## Dependence of the volume per atom of AlGaSbP (R3m) on biaxial strain in the (10-10) plane

For AlGaSbP (R3m), the biaxial strain in the (10-10) plane is varied until the volume per atom is within 0.100 Å³ of 25.220 Å³. All runs use PBEsol in the unnamed plane-wave code. The permitted settings are -3, -1.5, 0, +1.5 and +3 %. No other values can be requested.

At 0 %, the first calculation yields 24.271 Å³.

+3 % is chosen next. The value so far is too low, and stretching a crystal usually gives it more volume. The run with +3 % gives 25.270 Å³.

The result matches 25.220 Å³ within the tolerance. The search ends after two runs.

The interpolated setting for exactly 25.220 Å³ is about +2.85 %.